## Finding the biaxial strain in the (001) plane that gives FeNiPdPt (Pmm2) a chosen density

The question is at which biaxial strain in the (001) plane the density of FeNiPdPt (Pmm2) reaches 12.32 g/cm³, within 0.02 g/cm³. Calculations with MACE-MPA-0 in MACE answer it. The calculations cover only the settings 0, +1.2, +2.4 and +3.6 %.

At 0 %, the first run gives 12.54 g/cm³. The next run uses +1.2 % and gives 12.42 g/cm³. This choice follows from the last result, which was too high, and from the fact that stretching a crystal usually lowers its density.

A straight line through the last two runs reaches the target at about +2.2 %. The nearest setting available is +2.4 %. It gives 12.31 g/cm³. The result is close enough to the target. The search took three runs.